### A search of crystals of four elements for a target Young's modulus

Our question is which of 13 crystals of four elements has a Young's modulus equal to 27.9 GPa, within a tolerance of 6.0 GPa. We answer it by calculating one candidate at a time, with SevenNet-0 in SevenNet. Earlier calculations have already given the volume per atom of every candidate. These values are collected in the following table.

```
candidate	volume per atom (Å³)
LaLuCu2O4 (C2/m)	16.45
BaCaHf2O6 (Pmm2)	14.42
Sr3TiRu2O9 (Cmmm)	12.47
CoRuBi2O6 (P4/mmm)	12.25
MgCd4HgS6 (Cm)	25.88
TiTaNbC3 (P-3m1)	10.97
KTiSn2O6 (Amm2)	19.82
ZrHfW2Mo2 (Imm2)	18.50
Sr2CrHgS4 (P4/mmm)	27.51
ZnCd3Te2Se2 (P3m1)	31.33
Mg2GeSnO6 (R3)	10.90
CsNaPb2F6 (R3)	20.75
Co3IrSi3Ge (Pm)	12.75
```

To choose among the candidates, we can draw on earlier results for crystals of four elements. In these, crystals with a larger volume per atom mostly have a lower Young's modulus.

1. We begin with KTiSn2O6. Its Young's modulus comes out as 38.8 GPa.
2. Since the value is too high, the next candidate should have a larger volume per atom. We take MgCd4HgS6 (25.88 Å³) and find 41.2 GPa.
3. The result for MgCd4HgS6 has moved away from the target, contrary to the rule of thumb. This shows that the volume per atom is not the only factor that matters. We are above the target, so we look for a larger volume per atom. The choice falls on Sr2CrHgS4, with 27.51 Å³, which gives 36.6 GPa.
4. From a straight line through the last two results we estimate a volume per atom of about 30.59 Å³. The best match among the remaining crystals is ZnCd3Te2Se2 (31.33 Å³), for which we find 30.8 GPa.

This crystal therefore meets the target of 27.9 GPa, and the search is complete. It took four runs.